# On the share of Cd replaced by Hg required for a given volume per atom of CdS (wurtzite)

At which share of Cd replaced by Hg does the volume per atom of CdS (wurtzite) come to 25.4 Å³, within 0.1 Å³? Calculations with r2SCAN, carried out in the unnamed plane-wave code, are used to answer this. Runs are possible at 0, 33.3, 66.7, 83.3 and 100 %, and at no intermediate or other setting.

Starting at 66.7 %, the calculation gives 25.8 Å³. This exceeds the target. To learn which way to go, a second run is made at 83.3 %, which gives 25.9 Å³. Drawing a straight line through the last two points puts the target near 0 %. The next run is therefore made at 0 %, the nearest available setting, and gives 25.4 Å³. This is within the tolerance, and the search ends here.

The following table records each of the runs described above, in the order in which they were made.

```json
[
  {"share replaced (%)": 66.7, "volume per atom (Å³)": 25.8},
  {"share replaced (%)": 83.3, "volume per atom (Å³)": 25.9},
  {"share replaced (%)": 0, "volume per atom (Å³)": 25.4}
]
```